Search among 9 crystals that contain tellurium for a formation energy of -0.16 eV/atom, within 0.02 eV/atom. Each candidate is calculated separately with LDA, using SIESTA.

The candidates, with their known mean atomic mass:

```
candidate  structure  mean atomic mass (u)
Y2Ge2Te5       P-3m1                 106.8
Ga2TeSe        P-6m2                  86.5
Mo2Te3Se          Pm                 108.9
Pt2Te2SeS       P3m1                 126.1
Mg5Te4S          R3m                  66.4
InSb3Te6          Cm                 124.6
ScGeSbTe4        R3m                 107.1
Pt3TeSe5        P3m1                 123.1
NiPd3Te4         R3m                 111.0
```

The choice is guided by earlier results for crystals that contain tellurium: in these, a higher mean atomic mass mostly comes with a higher formation energy.

1. We start with ScGeSbTe4. The result is -0.50 eV/atom.
2. Since the value is below the target, we move to a higher mean atomic mass and take InSb3Te6, whose mean atomic mass is 124.6 u. The result is -0.16 eV/atom.

The tolerance is met, and the search ends with this crystal.